Goal: a band gap of 5.38 eV, within 0.20 eV, among 8 crystals of space group R3c. Method: MVS in VASP, applied to one candidate after another. Structure relaxation was done separately, with r2SCAN.

The table gives the known mean atomic mass of each candidate:

```
candidate  mean atomic mass (u)
Ag3SbO4                    63.7
AlInO3                     38.0
AlBiO3                     56.8
ScAlO3                     24.0
Ag3AsO4                    57.8
Ag3PO4                     52.3
ZnGeO3                     37.2
AlGaO3                     28.9
```

Among crystals of space group R3c, a higher mean atomic mass mostly goes with a smaller band gap. Earlier results show this. It guides which candidate to try next.

First candidate: Ag3SbO4, with a band gap of 0.00 eV. Too low. The next choice is ScAlO3, whose mean atomic mass is lower, at 24.0 u. Its result is 5.42 eV. That crystal meets the target of 5.38 eV. The search ends after two runs.